The question here is at which share of Si replaced by Sn the lattice parameter a of La2AuPt3Si4 (Amm2) reaches 6.340 Å, to within 0.020 Å. We answer it with PBEsol calculations in the unnamed code. The available settings are 0, 25, 50, 75 and 100 %. Any answer therefore has to be one of these values.

Our first calculation is at 100 %. The result is 6.444 Å. With the starting setting at one extreme and its result too high, the remaining options all lay in one direction. Following that direction, 50 % was run next and gave 6.331 Å. This result meets the target within the tolerance, so we stopped the search at this point. An interpolation between the runs suggests that about 54.0 % would give exactly 6.340 Å.